# Selection of films with (111) faces by maximum atomic spin moment

Question: which of 12 films with (111) faces has a maximum atomic spin moment of 3.573 μB, within 0.090 μB? Method: PBEsol in FLEUR, one candidate per run. Before these calculations, each structure had been relaxed with PBE. For each candidate, the density of states near the Fermi level is known from earlier calculations. The values follow.

\begin{tabular}{lrrr}
\hline
candidate & crystal structure & film & DOS within 0.2 eV of the Fermi level (states/eV per atom) \\
\hline
Ni3Cu3Pd2(111) & – & 8 Å, Cu at the surface & 1.3 \\
Ni2Cu(111) & – & 12 Å, Cu at the surface & 1.3 \\
Fe3Pd(111) & Cu3Au type & 8.6 Å & 1.2 \\
Ni3Au3Pd2(111) & – & 8 Å, Au at the surface & 1.2 \\
Fe3Ni(111) & Cu3Au type & 8.3 Å & 1.2 \\
MnNi3(111) & Cu3Au type & 8.2 Å & 1.1 \\
Ni3Pt(111) & Cu3Au type & 8.4 Å & 1.7 \\
Co3Ni3Pd2(111) & – & 8 Å, Co at the surface & 1.3 \\
Co3Cu2(111) & – & 10 Å, Cu at the surface & 0.8 \\
Ni6PtGe(111) & – & 8 Å, Ge at the surface & 1.6 \\
PtRh(111) & – & 9 Å, Rh at the surface & 2.1 \\
Fe3Pt(111) & – & 9 Å, Fe at the surface & 1.2 \\
\hline
\end{tabular}

Earlier results for films with (111) faces show that a higher density of states near the Fermi level mostly goes with a smaller maximum atomic spin moment. This guides the choice of candidates. Fe3Pt(111) is calculated first. It gives 2.878 μB. The value falls short. Moving to a lower density of states near the Fermi level, the next candidate is MnNi3(111) (1.1 states/eV per atom). It gives 3.564 μB. The search ends with this crystal, after two runs. Its result is within the tolerance.